Calculations with SevenNet-l3i5 in SevenNet are used to find out which thickness of a film with (0001) faces brings the mean nearest-neighbour distance of ScInO3 (R-3) to 2.0805 Å, to within 0.0020 Å. It should be kept in mind that runs are possible only at 4.8, 9.6, 14.3 and 19.1 Å.

The value at 19.1 Å, the first setting tried, is 2.0892 Å.

Since the first result was too high and it came from the setting at the very end of the range, the search had to move in the only direction left. This led to 14.3 Å, which gave 2.0863 Å.

The result is closer but still short of the target, so the next run is at 4.8 Å, further in the same direction. It gives 2.0342 Å.

Since the target falls between the values at 4.8 Å and 14.3 Å, a run is made at 9.6 Å, which lies in between. This gives 2.0819 Å.

With this value inside the tolerance, the search is finished.